The task is to pick out, from 13 crystals that contain vanadium, one with a formation energy of -1.18 eV/atom within 0.10 eV/atom. The candidates are calculated singly with PBE in VASP 6.6.1.

Here is the mean atomic mass of each candidate, which we already know:

| candidate | mean atomic mass (u) |
|---|---|
| V8N5 (Cmmm) | 36.7 |
| V17Au3Sn6 (P31m) | 83.4 |
| VGaSnC (P3m1) | 62.8 |
| Ti2VMoSi4 (Pmm2) | 44.4 |
| VFe6Ge6 (P6/mmm) | 63.2 |
| HfVCN (P4/mmm) | 63.9 |
| V2CdC2 (P4mm) | 47.7 |
| Pr4V7Ge4Sn2 (C2/m) | 85.2 |
| Nb6V3Ni3C2 (Imm2) | 65.0 |
| V2CrGeC (Cmcm) | 47.7 |
| NbVO5 (P2/m) | 32.0 |
| ZrVN2 (Pmmn) | 42.5 |
| KNaNbVO6 (Pmmm) | 30.2 |

For crystals that contain vanadium, past results suggest that a higher formation energy usually comes with a higher mean atomic mass. We pick candidates with that in mind.

1. The search opens with NbVO5. Its formation energy is -2.45 eV/atom.
2. The value is too low, so we went for VGaSnC, which has a higher mean atomic mass of 62.8 u. It gives 0.45 eV/atom.
3. A linear estimate from the last two results points to a mean atomic mass near 45.5 u. The nearest remaining candidate is Ti2VMoSi4 (44.4 u), which gives -0.39 eV/atom.
4. Too high. Going to a lower mean atomic mass, we tried V8N5 (36.7 u) and got -0.93 eV/atom.

The search ends here without a match. Going by the results so far and the rule that guided the search, the crystal we want should have a mean atomic mass between 32.0 u and 36.7 u, but none of the untried candidates falls in that range. The closest result came from V8N5, at -0.93 eV/atom.